We searched for the pressure that brings the effective hole mass of AuBr (I4_1/amd) to 0.323 mₑ within 0.020 mₑ, using PBE+D3 in PySCF 2.15.1. Relaxation of the structures was done earlier with PBE. The possible settings are 0, 2, 4 and 6 GPa, and no others.

First result: 0.265 mₑ, at 6 GPa. With the first run at an extreme setting and its value too low, the search can only continue to one side. 4 GPa gives 0.335 mₑ. That is within tolerance, so no further run is needed. The search took two runs. Between the runs, an interpolation puts exactly 0.323 mₑ near 4.34 GPa.